The aim is to identify, among 11 crystals that contain carbon, a crystal whose minimum direct gap is 9.8 eV within 0.3 eV. Calculations with PBE0@PBE in GPAW 26.7.0 are performed on one candidate at a time. The atomic positions and cell shapes were taken from earlier relaxations carried out with PBEsol.

Each candidate's mean atomic mass has been determined previously and is shown below.

```
candidate     structure  mean atomic mass (u)
Si2CO6             C222                 18.24
Si5GeC6            P31m                 23.76
HfSi3C4            P3m1                 38.85
B2CS                R3m                 16.42
Mg2C       antifluorite                 20.21
Si2CN4           P2_1/m                 17.74
CO2              P3_121                 14.67
GeCO4                Cc                 24.77
SiCO4            C222_1                 17.35
Si2CSO               Cc                 23.25
SnC3O8               C2                 23.56
```

For crystals that contain carbon, the minimum direct gap has been found in most cases to decrease as the mean atomic mass increases, which informs the selection of the next candidate. Starting with B2CS, the calculated minimum direct gap amounts to 4.7 eV. Because this value is below the target, the next calculation concerns CO2, whose mean atomic mass is lower, at 14.67 u. It returns 9.6 eV. With this value the search is complete, as this crystal meets the requirement.